**Locating the biaxial strain in the (0001) plane at which Co (hcp) reached the desired density**

For Co (hcp), the aim was to find the biaxial strain in the (0001) plane at which the density came to 9.4 g/cm³, to within 0.1 g/cm³. This was done by calculations with MEAM, using LAMMPS 22 Jul 2025. Only the settings -4.5, -3, -1.5 and 0 % were open to calculation.

The first run, at 0 %, gave 8.9 g/cm³.

Because stretching a crystal usually lowers its density, and the value up to this point was too low, -1.5 % was taken as the next setting. It yielded 9.0 g/cm³.

The previous step had fallen short of the target while going in the right direction, so -3 % was taken next. It gave 9.2 g/cm³.

A straight line through the last two runs reached the target at about -4.5 %. The nearest available setting was -4.5 %, which gave 9.4 g/cm³.

This was within the tolerance: -4.5 % gave 9.4 g/cm³, and the target of 9.4 g/cm³ was reached after four runs.